Runs with LDA in the unnamed plane-wave code determine at which strain along [1-100] under uniaxial stress the minimum optical phonon frequency of WN (WC type) equals 464 cm⁻¹, within 2 cm⁻¹. The search is limited to the settings 0, +1.2, +2.4 and +3.6 %.

At 0 %, the first calculation yields 492 cm⁻¹. The first run uses a setting at the end of the available range and gives a value that is too high. Only settings on one side remain, so the next run uses +1.2 %, which gives 481 cm⁻¹. A linear estimate from the last two runs puts the target near +3.1 %. We run at +3.6 %, the closest available setting, and obtain 448 cm⁻¹. A straight line through the two latest results meets the target near +2.4 %, so the next run uses +2.4 % and returns 464 cm⁻¹. The target of 464 cm⁻¹ is met within the tolerance, so no further run is needed.

The runs described above appear below in the order in which they were carried out.

```
strain (%)  min. optical phonon at Γ (cm⁻¹)
0                                       492
1.2                                     481
3.6                                     448
2.4                                     464
```